The task was to find a crystal with a maximum zone-centre phonon frequency without LO shift of 339.94 cm⁻¹, within 8.00 cm⁻¹, among 11 crystals of space group R3m. Calculations used PBE+D3(BJ) in VASP 6.6.1, one crystal after another.

Earlier work had computed the mean nearest-neighbour distance for all candidates. The values follow.

\begin{tabular}{lr}
\hline
candidate & mean nearest-neighbour distance (Å) \\
\hline
TaTeS & 2.5745 \\
Mg2PI & 2.5342 \\
ZnCdAsCl & 2.4886 \\
Hg2TeSe & 2.7160 \\
MoTeS & 2.5155 \\
WPBr & 2.4955 \\
MoSeS & 2.4439 \\
AlAgPCl & 2.5337 \\
Mg2SbI & 2.7633 \\
Mg2AsI & 2.6020 \\
Cd2AsI & 2.6803 \\
\hline
\end{tabular}

We relied on a trend seen in crystals of space group R3m. Where the mean nearest-neighbour distance was larger, the maximum zone-centre phonon frequency without LO shift was mostly lower. The next candidate was picked on that basis. The search began with Hg2TeSe, which gave 158.84 cm⁻¹. This was too low. We picked MoTeS, with a smaller mean nearest-neighbour distance of 2.5155 Å. The result was 414.32 cm⁻¹. The linear estimate gave a mean nearest-neighbour distance of about 2.5739 Å. TaTeS, at 2.5745 Å, was the nearest candidate left. Its result was 338.45 cm⁻¹. This was the one. It met the target of 339.94 cm⁻¹, and the search ended after three runs.